## Ionisation energy of C (P6_3/mmc) as a function of thickness of a hydrogen-capped film with (0001) faces

At which thickness of a hydrogen-capped film with (0001) faces does the ionisation energy of C (P6_3/mmc) reach 3.257 eV, within 0.020 eV? We answer this with calculations using PBE in GPAW. The structures used here are not relaxed with the same method. They were relaxed earlier with PBEsol. Only the following settings can be used in a run: 6.2, 10.4, 14.6 and 18.7 Å.

Run 1 is at 18.7 Å and gives 3.087 eV. The result of the first run, made at the edge of the range of settings, was below the target. This leaves settings on one side only. Of these, 10.4 Å is run next, with the result 3.257 eV. The result meets the target of 3.257 eV within the tolerance. The search stops here.